# Screening crystals that contain strontium for a target maximum zone-centre phonon frequency without LO shift

We search 15 crystals that contain strontium for a maximum zone-centre phonon frequency without LO shift of 240 cm⁻¹, allowing 20 cm⁻¹. The candidates are calculated one after another with SevenNet-l3i5+D3(BJ), using SevenNet.

We already know the mean atomic mass of each candidate. The values are these:

| candidate | structure | mean atomic mass (u) |
|---|---|---|
| Sr2ScBiO6 | P4/mmm | 52.5 |
| SrCaPb2O6 | P4/mmm | 63.8 |
| SrCaSn2O6 | P4/mmm | 46.1 |
| Sr3TaIn3Si2O14 | P321 | 46.5 |
| BaSrZr2O6 | Pmm2 | 50.3 |
| SrCaZr2O6 | P4/mmm | 40.6 |
| SrTi2PbO6 | Amm2 | 48.7 |
| SrTi2PbO6 | P4mm | 48.7 |
| Sr2HfTiO6 | Pmm2 | 49.8 |
| BaSrSO | R3m | 68.3 |
| SrTiO3 | P4mm | 36.7 |
| SrHfSe3 | P4mm | 100.6 |
| SrCaHf2O6 | P4/mmm | 58.1 |
| Sr2ScNbO6 | C2/c | 40.9 |
| Sr2Ca2BiSbO | I4mm | 86.0 |

The choice is guided by earlier results for crystals that contain strontium, in which a higher mean atomic mass mostly comes with a lower maximum zone-centre phonon frequency without LO shift.

For the first candidate, SrCaZr2O6, the calculation gives 838 cm⁻¹. This is too high, so the next candidate should have a higher mean atomic mass: SrHfSe3, with 100.6 u. It gives 243 cm⁻¹. This is the crystal we were looking for, so the search ends here.